Pressure as a handle on the mean nearest-neighbour distance of CdCN2 (R-3m)

Using PBEsol in VASP 6.6.1, we vary the pressure for CdCN2 (R-3m) until its mean nearest-neighbour distance comes to 1.5038 Å, within 0.0020 Å. Only the settings 0, 5, 10 and 20 GPa are available for runs.

The first run, at 0 GPa, gives 1.5168 Å. Our value is too high. It is known that pressure usually brings the atoms closer together. Following that, we try 10 GPa and obtain 1.4920 Å. A linear estimate from the last two runs puts the target near 5.2 GPa. We run at 5 GPa, the closest setting available, and get 1.5032 Å. That is within the tolerance, which ends the search after three runs.